We run GPAW with PBE at several values of the strain along [100] under uniaxial stress until the band gap of Ga5As3P2 (Cm) lies within 0.02 eV of 0.63 eV. Before these calculations, we relax the crystal structures with PBEsol. Runs are possible only at 0, +1.5, +3 and +4.5 %, and the search therefore stays within this set.

The first run, at 0 %, gives 1.05 eV. With the first setting at the edge of the range and its value too high, the search has only one direction to go. It proceeds to +3 %, which gives 0.79 eV.

Drawing a straight line through the last two results, we expect the target at about +4.8 %. The run at +4.5 %, the nearest setting, yields 0.64 eV. The run at +4.5 % yields 0.64 eV, which lies within the tolerance. The search ends after three runs.